Let us ask at what strain along [100] under uniaxial stress the band gap of HfMoO5 (Pm) equals 0.313 eV, allowing a tolerance of 0.030 eV. The answer comes from calculations with PBE, made in Quantum ESPRESSO. Only a discrete set of settings can be examined here, namely -4.5, -3, -1.5 and 0 %.

The search starts at 0 %, where the calculation gives 0.605 eV. A value that is too high at the very edge of the range leaves only one side to search. Of the settings on that side, -1.5 % comes next. It gives 0.459 eV. Drawing a straight line through the last two results, we expect the target at about -3.0 %. The closest setting we can use is -3 %. It gives 0.298 eV. This lies within the tolerance of the target, so the search ends after three runs.